### The volume per atom of Ti3VN4 (Pm-3m) as a function of pressure

Using PBEsol in GPAW, we search for the pressure that gives Ti3VN4 (Pm-3m) a volume per atom of 9.066 Å³, within 0.010 Å³. Calculations were possible only at 0, 2.5, 5 and 10 GPa.

We start at 0 GPa, which gives 9.145 Å³. The value so far is too high. Since pressure lowers the volume per atom, the next setting should lie on the side that corrects this, so we try 5 GPa, which gives 9.001 Å³. Drawing a straight line through the last two results, we expect the target at about 2.7 GPa. The nearest setting we can use is 2.5 GPa. It gives 9.072 Å³. Since the result now agrees with the target within the tolerance, no further runs are needed.